## Which share of Hf replaced by Zr gives Hf4CN3 (Cmmm) the right volume per atom

Here we're looking for the share of Hf replaced by Zr that gives Hf4CN3 (Cmmm) a volume per atom of 12.273 Å³, within 0.020 Å³. The calculations are done with PBE in the unnamed code. We can only run it at 0, 25, 50, 75 and 100 %, so those are the settings to pick from.

The first run, at 0 %, gives 11.977 Å³. Too low on the first try, and that was at the end of the range, so there is nothing further in that direction. We go to 50 %, which comes out at 12.168 Å³. If you draw a straight line through the last two points, it reaches the target near 77 %. So we go to 75 %, the closest available, and get 12.268 Å³. So we're within the tolerance, and that ends the search.